## A target density of states near the Fermi level among crystals of space group P4/mmm that contain palladium

Among 11 crystals of space group P4/mmm that contain palladium, we search for one with a density of states near the Fermi level of 0.222 states/eV per atom within 0.030 states/eV per atom, calculating each candidate separately with LDA in GPAW 26.7.0. Each candidate's mean atomic mass is known in advance and is given in the following table.

```
candidate  mean atomic mass (u)
Mg2ZnPd                    55.1
Ag3Pd2                    107.3
CoPdSi4                    46.3
AlCuPd2                    75.8
Hg2Pd                     169.2
TlPd5Se                   116.5
FePd                       81.1
VPd                        78.7
CaPd5Se                    93.0
Zn3Pd2                     81.8
PdPt                      150.8
```

Among crystals of space group P4/mmm that contain palladium, a higher mean atomic mass has mostly come with a higher density of states near the Fermi level in earlier results. The search used this to decide which candidate to try.

We start with VPd, which gives a density of states near the Fermi level of 0.901 states/eV per atom. The result is above the target, so we choose a crystal with a lower mean atomic mass, namely CoPdSi4 (46.3 u). It gives 0.208 states/eV per atom. This crystal is therefore the one the search was looking for.